The task is to find, among 13 crystals that contain sulfur, a crystal with a maximum zone-centre phonon frequency without LO shift of 298.7 cm⁻¹, to within 8.0 cm⁻¹, calculating one candidate at a time with PBE in GPAW. Each candidate's mean nearest-neighbour distance is already known from earlier calculations, and the table below lists them:

| candidate | structure | mean nearest-neighbour distance (Å) |
|---|---|---|
| NaInS | P4/mmm | 2.71 |
| ZnHgS2 | P6_3mc | 2.42 |
| MgCdS2 | P4/mmm | 2.69 |
| Zn3TeSeS | P3m1 | 2.47 |
| MgCuS2 | P-4m2 | 2.34 |
| TlBiSeS | C2/m | 2.98 |
| CdS | zinc blende | 2.56 |
| MnZnSO | P3m1 | 2.11 |
| ZnS | P6_422 | 2.39 |
| Na2Bi2TeS3 | Cm | 2.87 |
| BeCd3Se2S2 | P3m1 | 2.45 |
| Zn2CdSe2S | I-4m2 | 2.47 |
| YCuS2 | I-42d | 2.43 |

Earlier results for crystals that contain sulfur show that a larger mean nearest-neighbour distance mostly goes with a lower maximum zone-centre phonon frequency without LO shift, and we use that to pick the next candidate.

The first calculation is for MgCdS2, and the result is 262.2 cm⁻¹. The value is too low. The next choice is therefore CdS, which has a smaller mean nearest-neighbour distance of 2.56 Å, and its result is 217.3 cm⁻¹. The result for CdS moved away from the target, against the rule of thumb, so the mean nearest-neighbour distance isn't the whole story. Still, the search goes on. Since that is too low, MgCuS2, with a smaller mean nearest-neighbour distance of 2.34 Å, is next. Result: 337.5 cm⁻¹. Drawing a straight line through the last two points, the target should sit near a mean nearest-neighbour distance of 2.41 Å. The closest remaining candidate is ZnHgS2, at 2.42 Å, which gives 317.2 cm⁻¹. The value lies above the target. A crystal with a larger mean nearest-neighbour distance should help, so Zn3TeSeS (2.47 Å) is next, giving 295.1 cm⁻¹. So the search stops here, since this crystal is the one we were after, found after five runs.